**Finding the biaxial strain in the (001) plane that gives La4Y2O9 (C2/m) a desired volume per atom**

We ask at which biaxial strain in the (001) plane the volume per atom of La4Y2O9 (C2/m) reaches 14.886 Å³, within 0.030 Å³, and answer this with r2SCAN calculations in VASP. Runs are available at -2.25, -1.5, -0.75 and 0 % and at no other settings.

The first run, at 0 %, gives 15.392 Å³. The value so far is too high. Since stretching a crystal usually gives it more volume, the next run moved to -0.75 %, which gave 15.223 Å³. The linear estimate based on the last two runs is about -2.25 %. Running at -2.25 %, the nearest setting on offer, gives 14.886 Å³. This meets the target: at -2.25 %, the result is 14.886 Å³, after three runs in total.